This section determines the biaxial strain in the (0001) plane at which the mean nearest-neighbour distance of WMoSe4 (P-6m2) reaches 2.5530 Å, within 0.0008 Å. The question is answered by calculations with rev-vdW-DF2 in VASP 6.6.1. Calculations can be performed only at the following settings: -0.8, 0, +0.8 and +1.6 %.

A first calculation is carried out at -0.8 % and returns 2.5379 Å. The result so far is too low. The relation that stretching a crystal usually moves its atoms apart determines the side on which the search continues, and the calculation at 0 % yields 2.5428 Å.

According to a linear estimate from the last two runs, the target lies at about +1.67 %. The calculation is carried out at +1.6 %, the nearest available setting, and produces 2.5535 Å. This value lies within the tolerance, and the search concludes.

The following table summarizes all runs in the order in which they were performed.

```
strain (%)  mean nearest-neighbour distance (Å)
-0.8                                     2.5379
0                                        2.5428
1.6                                      2.5535
```